Calculations with PET-MAD-S 1.6 in UPET, one candidate at a time, are used to find which of 12 crystals that contain tin has a bulk modulus of 106 GPa, allowing 4 GPa. Each candidate's mean nearest-neighbour distance has been calculated before, and those values are collected below.

| candidate | mean nearest-neighbour distance (Å) |
|---|---|
| SiGeSnN4 (Pm) | 1.816 |
| CdAg2Sn (P2_1/m) | 2.936 |
| SiSnC (P3m1) | 2.105 |
| Ge3Sn3P2N6 (P-6) | 1.968 |
| ZnSn3Te4 (Pm-3m) | 3.116 |
| Cd2SnPbP4 (I-4) | 2.551 |
| PtSnSe4 (Imma) | 2.558 |
| CsSnICl2 (P4/mmm) | 3.085 |
| Si3Ge9Sn4 (P3m1) | 2.500 |
| Si5SnC6 (Pm) | 1.899 |
| Si3Ge2SnC2 (Cm) | 2.094 |
| Si4SnC3 (P3m1) | 1.950 |

Past results for crystals that contain tin suggest that a larger mean nearest-neighbour distance mostly comes with a lower bulk modulus. The search leans on that tendency when picking candidates.

The search starts with ZnSn3Te4, which gives 41 GPa.

Being too low, the result points towards a smaller mean nearest-neighbour distance, so Cd2SnPbP4 is tried next. Its mean nearest-neighbour distance is 2.551 Å, and it yields 59 GPa.

The result falls short, which calls for a crystal with a smaller mean nearest-neighbour distance. The choice falls on SiSnC, at 2.105 Å, and the calculation gives 108 GPa.

This is within the tolerance of the target value, so this crystal is the answer.